### The density of AlInAsP (Pmm2) versus the strain along [100] under uniaxial stress, and where it meets the target

To find the strain along [100] under uniaxial stress at which the density of AlInAsP (Pmm2) comes to 4.10 g/cm³ (within 0.01 g/cm³), I ran PBE calculations in VASP 6.6.1. Runs were only possible at -2, -1, 0, +1 and +2 %, so the answer is limited to those points.

Starting at -1 %, the result is 4.16 g/cm³. Given that stretching a crystal usually lowers its density and that the result is too high, +1 % is next. That run returned 4.12 g/cm³. The last two results, joined by a straight line, hit the target at roughly +2.0 %. So next is +2 %, giving 4.10 g/cm³. That is within tolerance of the target, so the search stops here.

If you want to check the numbers, every run is in the table below, in the order of the steps above.

| strain (%) | density (g/cm³) |
|---|---|
| -1 | 4.16 |
| 1 | 4.12 |
| 2 | 4.10 |